Density of K2TaNbO6 (P4/mmm) as a function of pressure

Target: a density of 5.973 g/cm³ ± 0.010 g/cm³ for K2TaNbO6 (P4/mmm). Parameter varied: pressure. Method: PBEsol, VASP. The protocol allows calculations at 0, 2, 4 and 8 GPa and at no intermediate or further settings.

Starting at 0 GPa, the calculation yields 5.864 g/cm³.

At this stage the result is too low, and pressure raises the density. Setting 4 GPa is therefore run next. It gives 5.979 g/cm³. The value is within the tolerance, which ends the search after two runs.